Matching a target formation energy among crystals of four elements

The question is which of 15 crystals of four elements has a formation energy of -1.02 eV/atom, within 0.09 eV/atom. To answer it, the formation energy is calculated with PBEsol in VASP, one candidate after the other.

Earlier calculations give the mean nearest-neighbour distance for every candidate, as shown in the table.

| candidate | structure | mean nearest-neighbour distance (Å) |
|---|---|---|
| CaTiFe2O6 | R3 | 1.954 |
| La6In2CN | Fm-3m | 2.767 |
| Li2TlCuS2 | P-6m2 | 2.700 |
| ZnPb4SeS4 | Cm | 2.607 |
| Sr2VSnS6 | P-3m1 | 2.580 |
| InAuPdSn | P3m1 | 2.733 |
| Cs2Rb2Au7Sn2 | R3m | 2.931 |
| GaCd4AgO6 | P2/m | 2.198 |
| La4Sc3InO12 | P-1 | 2.150 |
| Pt3Sn2IN | R3m | 2.230 |
| SrCaNi8Sn4 | I422 | 2.581 |
| BaNbNO2 | P4mm | 2.105 |
| ZrHfTiS6 | P3m1 | 2.494 |
| MnNiPdPt | Pmmm | 2.633 |
| KLiZnS2 | I-4m2 | 2.573 |

The choice here is guided by earlier results for crystals of four elements: a larger mean nearest-neighbour distance mostly comes with a higher formation energy.

1. The first candidate is CaTiFe2O6, and its formation energy comes out as -2.23 eV/atom.
2. The result lies below the target. The next candidate therefore has a larger mean nearest-neighbour distance: Pt3Sn2IN, at 2.230 Å, which gives 0.02 eV/atom.
3. A linear estimate from the last two results places the target near a mean nearest-neighbour distance of 2.102 Å. The closest remaining candidate is BaNbNO2 (2.105 Å), which yields -2.40 eV/atom.
4. A linear estimate based on the last two results points to a mean nearest-neighbour distance of about 2.176 Å, and GaCd4AgO6, the nearest remaining candidate at 2.198 Å, yields -1.03 eV/atom.

This crystal meets the target within the tolerance, which ends the search after four runs.